A crystal with the wanted ionisation energy among films that contain zinc

Goal: among 8 films that contain zinc, find one with an ionisation energy of 4.184 eV (tolerance 0.040 eV). Each candidate is calculated separately in GPAW 26.7.0 at the PBE level. Structures used here were first relaxed at the LDA level.

Each candidate already has a calculated band gap. These are:

```
candidate,crystal structure,film,band gap (eV)
ZnCdSb3I(010),Cc,15.0 Å,0.4
Mg2ZnCdO4(11-20),P3m1,8.2 Å,1.6
ZnSnP2(110),I-42d,3.9 Å,1.2
ZnSnSb2(110),I-42d,4.4 Å,0.5
LiZnSb(11-20),P6_3mc,4.3 Å,1.0
ZnCd2Te2Se(010),Imm2,8.7 Å,1.3
HgZnTe2(11-20),R3m,4.4 Å,1.8
ZnSnO3(001),C2/m,11.6 Å,1.7
```

Earlier results for films that contain zinc show that those with a larger band gap mostly have a higher ionisation energy. This guides the choice.

1. Starting with ZnCd2Te2Se(010), the ionisation energy comes out at 5.125 eV.
2. To bring the value down, LiZnSb(11-20) is chosen (band gap 1.0 eV, smaller). Result: 4.164 eV.

Search ends at LiZnSb(11-20), which gives 4.164 eV.